### Data for Na2HgI4 (I-4): mean nearest-neighbour distance against biaxial strain in the (001) plane

Calculations with r2SCAN in VASP were used to determine the biaxial strain in the (001) plane at which the mean nearest-neighbour distance of Na2HgI4 (I-4) reaches 2.9109 Å, within 0.0005 Å. No settings other than -2, -1, 0, +1 and +2 % were considered in the calculations.

First, a run at 0 % is performed, giving 2.9060 Å.

The next run used +2 %, which gave 2.9112 Å. This setting was chosen on the side indicated by physics, since stretching a crystal usually moves its atoms apart and the preceding value was too low. This value lies within the tolerance, so the search was concluded after two runs.